The effective hole mass of crystals that contain zinc and the search for a target value

Which of 15 crystals that contain zinc has an effective hole mass of 0.58 mₑ, within 0.09 mₑ? This is found by calculations with PBEsol in CP2K 2026.2, one candidate at a time. For each candidate, minimum direct gap has already been calculated. The results are given in the table.

| candidate | structure | minimum direct gap (eV) |
|---|---|---|
| ZnCO3 | R-3c | 4.49 |
| MgZnSe2 | P-4m2 | 1.52 |
| ZnWPb2O6 | Fm-3m | 2.70 |
| LiZnP | half-Heusler | 1.51 |
| ZnAg2SiSe2S2 | C2 | 0.70 |
| HfZn2SnO6 | R3 | 2.40 |
| BaCa7Zn4S12 | Pm | 2.19 |
| Mg2ZnCdS4 | P4mm | 1.28 |
| ZnPb4TeSe4 | P3m1 | 0.90 |
| ZnGa2SnN4 | I-42m | 0.63 |
| Ba3ZnP2O | P4/mmm | 0.53 |
| MgZn3Se4 | P3m1 | 1.26 |
| Zn2CdHgS4 | P3m1 | 0.59 |
| MgZnGa4O8 | F-43m | 2.82 |
| HfZnO3 | R32 | 3.50 |

The choice is guided by earlier results for crystals that contain zinc. In these, a larger minimum direct gap mostly went with a larger effective hole mass.

A first calculation is made for Ba3ZnP2O. It gives 0.26 mₑ.

The result is too low. A larger minimum direct gap is therefore sought. ZnPb4TeSe4 is chosen (0.90 eV), and it gives 0.53 mₑ.

This crystal is accordingly the one looked for, and no further crystals are examined.